Memo: which of the crystals of space group I4/mmm that contain molybdenum meets the wanted elastic constant C13

This memo covers a search through 13 crystals of space group I4/mmm that contain molybdenum for an elastic constant C13 of 134.81 GPa, with a tolerance of 4.00 GPa. I run PET-OMAD-S calculations in UPET on one candidate at a time. For each candidate, the formation energy is known from earlier calculations:

```
candidate	formation energy (eV/atom)
WMo2	-0.005
MoGe2	-0.243
Ti2MoN3	-1.393
W2Mo	-0.004
Ti2MoCN2	-1.233
Nb2Mo	-0.101
Pd8Mo	-0.120
VMo4Si10	-0.590
TaMo2	-0.148
TiMo2	-0.172
W4Mo3	-0.004
MoSi2	-0.598
NbMo2	-0.100
```

Earlier results for crystals of space group I4/mmm that contain molybdenum show that those with a higher formation energy mostly have a higher elastic constant C13. I used this to guide the choice. The first candidate is W4Mo3, with an elastic constant C13 of 201.71 GPa. Since the result is above the target, I picked a crystal with a lower formation energy: MoSi2, at -0.598 eV/atom. It gives 94.35 GPa. The straight line through the last two results meets the target near a formation energy of -0.374 eV/atom, so I ran MoGe2, whose formation energy of -0.243 eV/atom is the closest left. It gives 84.38 GPa. The result for MoGe2 moved away from the target, against the rule of thumb, so formation energy is not the only factor. I continue the search. Since the result is below the target, I picked a crystal with a higher formation energy: WMo2, at -0.005 eV/atom. It gives 190.70 GPa. A straight line through the last two results puts the target at a formation energy of about -0.130 eV/atom. Of the remaining candidates, Pd8Mo comes nearest (-0.120 eV/atom), and it gives 177.23 GPa. Above the target, so next comes TiMo2, whose formation energy is lower at -0.172 eV/atom. It gives 132.53 GPa. That matches the target of 134.81 GPa, and the search ends after six runs.